## Selecting one of the crystals that contain sodium by its transverse speed of sound

The aim was to find, among 11 crystals that contain sodium, a crystal whose transverse speed of sound is 2.063 km/s to within 0.050 km/s. Each candidate was calculated separately using PBEsol in VASP.

The table below gives the volume per atom of the candidates, taken from earlier calculations.

```
candidate	volume per atom (Å³)
NaReO4 (I4_1/a)	13.94
NaAg2 (cubic Laves)	20.14
RbNa3F4 (Pm-3m)	15.93
K2NaInF6 (Fm-3m)	15.78
Na3SbSe4 (I-43m)	25.31
Cs2NaYCl6 (Fm-3m)	30.26
NaHfCuN2 (P-4m2)	15.17
NaLiHgTe2 (P-4m2)	30.14
NaLi2F3 (Immm)	9.60
Na2HI (P4/mmm)	27.01
NaHgSb (P6_3/mmc)	28.59
```

The choice of the next candidate is guided by earlier results for crystals that contain sodium, in which a larger volume per atom mostly coincided with a lower transverse speed of sound.

For the first candidate, Na3SbSe4, the transverse speed of sound comes out as 1.154 km/s.

The value is too low. Moving to a smaller volume per atom, the next candidate was RbNa3F4, with 15.93 Å³, and it gave 2.692 km/s.

A linear estimate from the last two points places the target near a volume per atom of 19.77 Å³. The closest remaining candidate is NaAg2, at 20.14 Å³, which yielded 2.071 km/s.

The result agrees with 2.063 km/s, which identifies this crystal as the one sought.